This search looks for the biaxial strain in the (010) plane at which the volume per atom of Pd7Se2 (P2_1/c) comes to 15.76 Å³, within 0.02 Å³. Each run uses PET-OMat-S in UPET. Only the values -3.6, -2.4, -1.2 and 0 % can be sampled in the calculations.

The search begins at 0 %, which gives 16.09 Å³. The value is too high at this point. We moved to -2.4 %, since stretching a crystal usually gives it more volume. The new value is 15.85 Å³. The last two runs, joined by a straight line, point to about -3.3 %. At -3.6 %, the nearest available setting, the result is 15.76 Å³. This meets the target of 15.76 Å³ within the tolerance. The search ends.